Control of the volume per atom of BN (P6_3/mmc) by the biaxial strain in the (0001) plane

The aim is to find the biaxial strain in the (0001) plane that brings the volume per atom of BN (P6_3/mmc) to 9.504 Å³ within 0.020 Å³. We calculate this with GFN1-xTB in tblite. We compute this quantity only at -1, 0, +1 and +2 %.

At 0 %, the calculation yields 9.190 Å³. The value so far is too low. Since stretching a crystal usually gives it more volume, the next run uses +1 %, which gives 9.350 Å³. The straight line through the two most recent points crosses the target at roughly +2.0 %. Running at +2 %, as close as the settings allow, gives 9.498 Å³. With this value inside the tolerance around the target of 9.504 Å³, the search concludes.